Using PBEsol in VASP, I searched for the share of In replaced by Ga at which AlIn3O6 (R3) has a mean nearest-neighbour distance of 1.997 Å, with a tolerance of 0.004 Å. It should be said that runs could only be carried out at 0, 33.3, 66.7 and 100 %, and no intermediate settings were considered.

The first run, at 66.7 %, gives 1.936 Å.
The value is below the target, but with only one result the direction is unclear, so I tried 0 % next, which gives 1.996 Å.
As this falls within the tolerance, no further runs were needed.